**Which biaxial strain in the (0001) plane gives BAs (wurtzite) the wanted volume per atom**

The target is a volume per atom of 14.14 Å³ for BAs (wurtzite), with a tolerance of 0.06 Å³. The setting varied is biaxial strain in the (0001) plane. Each run is an r2SCAN calculation in GPAW 26.7.0. Calculations can be run at -2.4, -1.2, 0, +1.2 and +2.4 % and at no other settings.

The first calculation is done at 0 %. It gives 13.69 Å³.

The value so far is too low. It is known that stretching a crystal usually gives it more volume. The next setting is therefore +1.2 %. It gives 14.01 Å³.

The last step went the right way but not far enough. The next run is at +2.4 %, further on. It gives 14.32 Å³.

+1.2 % and +2.4 % are neighbouring settings. The target of 14.14 Å³ lies between their results. Neither result is within the tolerance. The closer one is +1.2 %, with 14.01 Å³. A straight line between the two results reaches 14.14 Å³ at about +1.7 %.

The following table collects the runs discussed above, from first to last.

```json
[
  {"strain (%)": 0, "volume per atom (Å³)": 13.69},
  {"strain (%)": 1.2, "volume per atom (Å³)": 14.01},
  {"strain (%)": 2.4, "volume per atom (Å³)": 14.32}
]
```